At which biaxial strain in the (001) plane does ZrTiPd2Si4 (Pm) reach a strain normal to the plane of -2.44 %, within 0.30 %? This is determined by calculations with r2SCAN in VASP. The permitted settings are -1.5, -0.75, +0.75 and +1.5 %. No other values can be requested.

Run 1: -0.75 %, result 1.37 %. The current value is too high. Since a crystal that is stretched in a plane usually gets thinner across it, the next setting is +1.5 %, which gives -2.48 %. The result matches -2.44 % within the tolerance. The search ends after two runs. Interpolation between runs places exactly -2.44 % at about +1.477 %.